For NiSi (Pnma), the share of Ni replaced by Fe required to bring the lattice parameter c to 5.63 Å, within 0.01 Å, was established by a series of PBE calculations with VASP 6.6.1. The available settings are restricted to 0, 6.25, 12.5 and 25 %.

At 6.25 %, a value of 5.69 Å was obtained.
The first result is above the target, so a second point at 0 % was calculated to find the direction of change. A value of 5.63 Å was obtained.
With this value, the target is reproduced within the tolerance, and the search was terminated.